Target band gap of GaSe (P6_3/mmc): scan over number of layers

At which number of layers does the band gap of GaSe (P6_3/mmc) come to 1.971 eV, within 0.040 eV? Runs with MS2 in GPAW were made to find out. The structures used here came from an earlier relaxation with PBE+D3(BJ). Only the settings 1, 2, 3 and 4 layers were available for the runs.

The search began at 4 layers, which gave 1.600 eV. With the first run already at the end of the available settings and its result too low, only one side was left to search. The run at 3 layers followed and gave 1.723 eV.

The last step had gone the right way but not far enough, so the next run was made further on, at 1 layer. It gave 2.490 eV. With the target between the values at 1 layer and 3 layers, the next run was placed at 2 layers. It gave 1.958 eV. That met the target of 1.971 eV within the tolerance, so the search stopped.